The strain along [001] under uniaxial stress is sought at which the band gap of BaZr2PbO6 (Pmm2) comes to 3.350 eV, within 0.006 eV. The band gap is calculated with PBEsol in VASP 6.6.1. Given: calculations can be carried out at -1.6, -0.8, 0, +0.8 and +1.6 % and at no intermediate or further setting.

The first run is at 0 % and gives 3.318 eV.

The value is too low. One run does not give the direction, so a second run follows at -0.8 %: 3.293 eV.

The last two runs, joined by a straight line, put the target near +1.02 %. Run at +0.8 %, the closest available: 3.348 eV.

The target is 3.350 eV, and this result is within the tolerance. Total: three runs.